Objective: the share of Ge replaced by Si at which LiFe3Co3Ge4 (R3m) has a density of states near the Fermi level of 0.795 states/eV per atom, to within 0.005 states/eV per atom. Method: PBE as implemented in VASP 6.6.1. Calculations are available only at the following settings: 0, 25, 50, 75 and 100 %.

An initial run at 75 % gives 0.763 states/eV per atom. Since the value is too low and its dependence on the setting is unknown, a second point at 25 % is calculated: 0.804 states/eV per atom.

The results at 25 % and 75 % bracket the target. A run at 50 %, between them, yields 0.781 states/eV per atom. No setting meets the tolerance. The target of 0.795 states/eV per atom lies between the results for 25 % and 50 %, which are neighbouring settings, but neither result is close enough. The closest is 25 %, at 0.804 states/eV per atom. Linear interpolation between the two places the target at about 35 %.